# A target shear modulus among crystals that contain silicon

This section seeks, among 10 crystals that contain silicon, one whose shear modulus is 19 GPa within 4 GPa. Each candidate is calculated in turn with PET-OMAD-S in UPET.

For each candidate, the formation energy is already known from earlier calculations and is given in the following table.

```
candidate   structure  formation energy (eV/atom)
Ti3WSi2Ge2       Pmm2                     -0.4185
Pt4Si3Ge       Pmc2_1                     -0.6757
HfWSiC            R3m                     -0.3787
Si3GeSnPb3         Cm                      0.3156
Si4GeSn3        Pm-3m                      0.2882
NbWSi2Ge2        Amm2                     -0.3354
SiGeSnPb5        P222                      0.2995
MgScZr6Si8         C2                     -0.8718
VW2MoSi8          P-1                     -0.5125
Ag4HgRh2Si        R3m                     -0.0033
```

The choice of the next candidate draws on earlier results for crystals that contain silicon: there, a higher formation energy mostly accompanies a lower shear modulus.

First, MgScZr6Si8 is calculated, giving a shear modulus of 78 GPa.

To bring the value down, the next candidate is HfWSiC, whose formation energy is higher at -0.3787 eV/atom. The result is 24 GPa.

The last two results, joined by a straight line, point to a formation energy of about -0.3330 eV/atom. With -0.3354 eV/atom, NbWSi2Ge2 comes closest of the remaining candidates. Its result is 130 GPa.

Contrary to expectation, the value for NbWSi2Ge2 moves away from the target. Clearly formation energy is not the only factor, and the search continues. Since the value is too high, a crystal with a higher formation energy is chosen next. This is Si3GeSnPb3, with 0.3156 eV/atom, and it gives 19 GPa.

Here the tolerance is met, and this crystal is the one that was looked for.